Using GPAW with PBEsol, the minimum direct gap is calculated for one of 10 films that contain silicon after another, until one comes within 0.1 eV of 3.4 eV.

The table below lists the mean nearest-neighbour distance of each candidate, taken from earlier calculations.

```
candidate,crystal structure,film,mean nearest-neighbour distance (Å)
SrAl2Si2(11-20),P-3m1,8.4 Å,2.60
SiGeO4(001),P2_1,14.0 Å,1.66
SiGeN2O(100),P2_1,9.6 Å,1.69
SiN2(001),Pa-3,11.1 Å,1.59
Ge2SiN4(010),P2_1/m,4.6 Å,1.75
HfSiC2(11-20),R3m,9.9 Å,1.93
SiGe3Cl(010),–,"13 Å, H-capped, Cl at the surface",2.31
ZnSiP2(11-20),R3m,3.8 Å,2.20
HfSiO4(10-10),P6_3mc,5.1 Å,1.70
Al2CuSiN4(11-20),P-6m2,6.3 Å,1.82
```

The choice here is guided by earlier results for films that contain silicon, where a larger mean nearest-neighbour distance has mostly come with a smaller minimum direct gap.

A first calculation for SrAl2Si2(11-20) yields a minimum direct gap of 0.8 eV. That is too low, so the next candidate has a smaller mean nearest-neighbour distance: HfSiC2(11-20), with 1.93 Å. It gives 0.9 eV. To bring the value up, a crystal with a smaller mean nearest-neighbour distance is needed. SiN2(001), with a mean nearest-neighbour distance of 1.59 Å, gives 3.4 eV. This crystal is within the tolerance, and the search is complete.